For ZnTe (zinc blende), I searched for the pressure that gives a minimum direct gap of 1.797 eV, within 0.020 eV. The runs used revPBE in GPAW 26.7.0. The geometries come from an earlier relaxation with PBEsol. That is not the method behind the values here. The runs are limited to 0, 1, 2, 3 and 4 GPa.

The first run, at 3 GPa, gives 1.730 eV.

This is too low. I needed a second point to see the direction. At 2 GPa I get 1.651 eV.

Drawing a straight line through the last two points puts the target near 3.8 GPa. The nearest setting I can use is 4 GPa. It gives 1.806 eV.

That result meets the target within the tolerance. No further runs are needed.